We want to find, among 10 crystals of four elements, one with a band gap of 3.7 eV, give or take 0.2 eV. Candidates are calculated one after another with PBE0 in VASP 6.6.1. For the structures, we used geometries relaxed with r2SCAN. The mean atomic mass of all candidates is already available, as shown in the following table.

| candidate | mean atomic mass (u) |
|---|---|
| GaSbTeS2 (Imm2) | 77 |
| GeSnSeS3 (Ima2) | 61 |
| LaSc6InN8 (C2/m) | 40 |
| Y4HfSi3O14 (R-3m) | 38 |
| Ti2SnPb3O9 (Cm) | 65 |
| Li2MgSnSe4 (Pc) | 59 |
| TiSiGeO6 (P2) | 27 |
| Si2GePbO8 (P3m1) | 39 |
| ZrTiCo2As2 (P-4m2) | 68 |
| Y4HfGe3O14 (R-3m) | 44 |

Previous results for crystals of four elements point to a trend: a higher mean atomic mass mostly comes with a smaller band gap. The search follows this trend.

We start with Y4HfSi3O14, which gives 6.4 eV. Too high, then, so we look for a higher mean atomic mass and pick Li2MgSnSe4 (59 u). The result is 3.6 eV. That makes this the crystal we were after, and the search is complete.